For LaIn2BiO6 (P-3m1), the minimum direct gap is to be brought to 2.370 eV, within 0.006 eV, by choice of biaxial strain in the (0001) plane. Each run is a calculation with PBEsol in VASP 6.6.1. The calculations are restricted to the settings -2.4, -1.6, -0.8 and 0 %.

The search begins at -1.6 %, where the value is 2.353 eV. Too low. To find the direction, a second run follows at -2.4 %, with the result 2.328 eV. The linear estimate from the last two runs is about -1.06 %. The next run is at the nearest setting, -0.8 %, and gives 2.382 eV. No setting meets the tolerance. The target 2.370 eV lies between the results for -1.6 % and -0.8 %, which are neighbours, but neither result is close enough. The closest is -0.8 %, with 2.382 eV. A straight line between the two results reaches the target at about -1.13 %.